My question here is simple: what pressure brings the minimum direct gap of Zr2HfTiO8 (P-4m2) to 2.77 eV, give or take 0.01 eV? To find out, I ran r2SCAN calculations in the unnamed code. The settings available to me were limited to 0, 4, 8 and 16 GPa.

My first run, at 0 GPa, gives 2.72 eV. Because I had started at an extreme setting and fallen short, there was only one direction left to go. I moved to 8 GPa and obtained 2.77 eV. That meets the target: at 8 GPa, the value is 2.77 eV, after two runs in total.